Our goal here is a lattice parameter a of 3.029 Å for TiB2 (P6/mmm), within 0.001 Å. We vary the pressure and calculate each setting with PET-OMat-S in UPET. Here the calculations cover 0, 1.5, 3 and 4.5 GPa and no other settings.

We start at 0 GPa and get 3.034 Å. Right now we are too high. Here the physics helps: pressure usually shortens the lattice parameters. That points us to 1.5 GPa, which gives 3.029 Å. That falls inside the tolerance around the target, and we are done after two runs.